**Finding the biaxial strain in the (0001) plane that gives Sb (R-3m) a chosen volume per atom**

The target is a volume per atom of 30.14 Å³ for Sb (R-3m), within 0.03 Å³. The setting to vary is the biaxial strain in the (0001) plane. Each run uses PBEsol in VASP. Only the following settings can be computed: -1, -0.5, 0, +0.5 and +1 %.

We start at -0.5 %. The result is 29.72 Å³.

The value so far is too low. We know that stretching a crystal usually gives it more volume. The next setting is therefore 0 %. It gives 29.86 Å³.

From the last two runs, a straight line gives about +1.00 %. We take +1 %, the nearest setting. It returns 30.15 Å³.

This is within the tolerance. The search ends.

The runs are summarized in the following table. They appear in the order in which they were carried out.

<table>
<tr><th>strain (%)</th><th>volume per atom (Å³)</th></tr>
<tr><td>-0.5</td><td>29.72</td></tr>
<tr><td>0</td><td>29.86</td></tr>
<tr><td>1</td><td>30.15</td></tr>
</table>